# Screening films with (100) faces for a target surface energy

Which of 11 films with (100) faces has a surface energy of 3.71 J/m², to within 0.09 J/m²? We calculate the surface energy with PBE in GPAW, one candidate at a time.

Earlier calculations give the following values of mean nearest-neighbour distance for the candidates.

<table>
<tr><th>candidate</th><th>crystal structure</th><th>film</th><th>mean nearest-neighbour distance (Å)</th></tr>
<tr><td>SrTiO3(100)</td><td>I4/mcm</td><td>5.6 Å</td><td>1.9780</td></tr>
<tr><td>Ga5Sb2As3(100)</td><td>C2</td><td>4.7 Å</td><td>2.5915</td></tr>
<tr><td>CrGeTe2(100)</td><td>Pnnm</td><td>13.6 Å</td><td>2.8075</td></tr>
<tr><td>BaCoCuAs2(100)</td><td>I-4m2</td><td>4.1 Å</td><td>2.4761</td></tr>
<tr><td>Al3Ga(100)</td><td>P2_1/m</td><td>13.3 Å</td><td>2.8242</td></tr>
<tr><td>VWSi4(100)</td><td>C2/m</td><td>7.9 Å</td><td>2.5159</td></tr>
<tr><td>AlGa(100)</td><td>Aem2</td><td>4.6 Å</td><td>2.5386</td></tr>
<tr><td>MnCrB8(100)</td><td>C2/m</td><td>10.8 Å</td><td>1.7832</td></tr>
<tr><td>GeSn(100)</td><td>Fmmm</td><td>11.0 Å</td><td>2.7479</td></tr>
<tr><td>FeCo(100)</td><td>C2/m</td><td>16.9 Å</td><td>2.4219</td></tr>
<tr><td>ZrHfO4(100)</td><td>I-4m2</td><td>6.0 Å</td><td>1.9967</td></tr>
</table>

A useful guide comes from earlier results for films with (100) faces. Those with a larger mean nearest-neighbour distance mostly have a lower surface energy, so we pick candidates with this in mind.

We begin with SrTiO3(100), for which the calculation gives 0.79 J/m². The value lies below the target. Moving to a smaller mean nearest-neighbour distance, we calculate MnCrB8(100), whose mean nearest-neighbour distance is 1.7832 Å, and get 3.73 J/m². This is the crystal we were looking for, and the search ends here after two runs.